We search 12 crystals that contain silver for a band gap of 3.36 eV. The tolerance is 0.10 eV. Candidates are calculated one after the other with HSE06 in VASP.

Earlier calculations provide the following values of mean nearest-neighbour distance.

| candidate | mean nearest-neighbour distance (Å) |
|---|---|
| ScInAg2S4 (P222_1) | 2.486 |
| AlAgSe2 (P3m1) | 2.549 |
| CdAg3 (Cu3Au type) | 2.964 |
| Ag2HgSiSe3O (Cm) | 2.172 |
| Ag2WO4 (spinel) | 1.994 |
| Zn2AlAgSe4 (I-42m) | 2.446 |
| AgAu (CsCl type) | 2.847 |
| Zn2GaAgS4 (Ama2) | 2.321 |
| AgAu2PSe4 (I-42m) | 2.388 |
| ZnCuAgSiS4 (I-4) | 2.242 |
| ZnAg3 (Cu3Au type) | 2.883 |
| Ga2CuAgO4 (P-6m2) | 1.957 |

For crystals that contain silver, mean nearest-neighbour distance and band gap mostly move in opposite directions in earlier results. A larger mean nearest-neighbour distance therefore suggests a smaller band gap. A first calculation, for ZnCuAgSiS4, gives 2.42 eV. Since this is too low, a crystal with a smaller mean nearest-neighbour distance is taken next: Ag2WO4, with a mean nearest-neighbour distance of 1.994 Å, which gives 3.34 eV. This is the crystal sought. In total, two runs were made.